Finding the strain along [001] under uniaxial stress that gives Si7Ge3Sn2 (Cm) a target mean nearest-neighbour distance

The question here is at which strain along [001] under uniaxial stress the mean nearest-neighbour distance of Si7Ge3Sn2 (Cm) reaches 2.423 Å, within 0.001 Å, and we answer it with PBEsol calculations in VASP 6.6.1. The settings open to us are -1.5, 0, +1.5 and +3 %, and no runs are possible in between.

The first run, at +1.5 %, gives 2.421 Å. Our current value is too low. Physics points the way here: stretching a crystal usually moves its atoms apart. Following that, we moved to +3 % and obtained 2.427 Å. No available setting gives a result within the tolerance. The target, 2.423 Å, falls between what +1.5 % and +3 % produce, and these two are neighbours in the range. Of them, +1.5 % comes closest at 2.421 Å. Interpolating linearly between the two results puts the target at roughly +2.0 %.